## Selecting one of the crystals that contain copper by its formation energy

We have 13 crystals that contain copper. We want one whose formation energy is -0.519 eV/atom, give or take 0.050 eV/atom. The formation energy comes from LDA calculations in SIESTA, one crystal after another.

We already have the mean atomic mass for all candidates. They are listed here.

```
candidate	structure	mean atomic mass (u)
AlCu6Pt	R-3m	75
Cu2AuI3	P3m1	117
Cu4BrCl3	P-43m	55
Cu2SeS	P3m1	60
HfIn2Cu2SnO8	Imm2	56
CuO2	rutile	32
CuPd5Sn6	P-3m1	109
CaCdCu2Sn4O8	I4mm	55
Al2CuGeS5	P3m1	39
Cu3AgI4	P-43m	101
Cu2PdSn	Heusler	88
CdCu2O4	I4_1/a	43
CuMo	WC type	80
```

In crystals that contain copper, mean atomic mass and formation energy mostly rise together: a higher mean atomic mass goes with a higher formation energy. Earlier results show this, and we use it here. For CuPd5Sn6, the first candidate, the formation energy is -0.427 eV/atom. This is too high. So the next crystal should have a lower mean atomic mass. We take Cu3AgI4, with mean atomic mass 101 u. It gives -0.338 eV/atom. For Cu3AgI4, the value moved the wrong way. The mean atomic mass alone does not decide the result. We continue. Since the result is too high, we choose a crystal with a lower mean atomic mass. This is Cu2PdSn, at 88 u. Its result is -0.117 eV/atom. Cu2PdSn breaks the rule of thumb. Its result moved away from the target. Clearly mean atomic mass is not the only factor. We go on. Since the result is too high, we choose a crystal with a lower mean atomic mass. This is AlCu6Pt, at 75 u. Its result is -0.123 eV/atom. The result is above the target. Next: a crystal with a lower mean atomic mass, namely Cu4BrCl3 (55 u). Result: -0.505 eV/atom. The result is within the tolerance of the target. We have found the crystal.